# Setting the density of AlGaInP3 (P3m1) through the biaxial strain in the (0001) plane

At what biaxial strain in the (0001) plane does AlGaInP3 (P3m1) reach a density of 3.709 g/cm³, to within 0.010 g/cm³? I run PBEsol calculations in the unnamed code to answer that. The available runs cover 0, +1, +2 and +3 %, with nothing in between.

At 0 %, the first run comes out at 3.844 g/cm³. So far the value comes out too high. I choose +2 % next because stretching a crystal usually lowers its density, and it gives 3.734 g/cm³. The value moves toward the target without reaching it, so I go on to +3 % and get 3.680 g/cm³. Although 3.709 g/cm³ falls between the results for the neighbouring settings +2 % and +3 %, neither of them comes within the tolerance, so the search ends without a match. Of the two, +2 % comes closest with 3.734 g/cm³, and interpolating linearly between them puts the target near +2.5 %.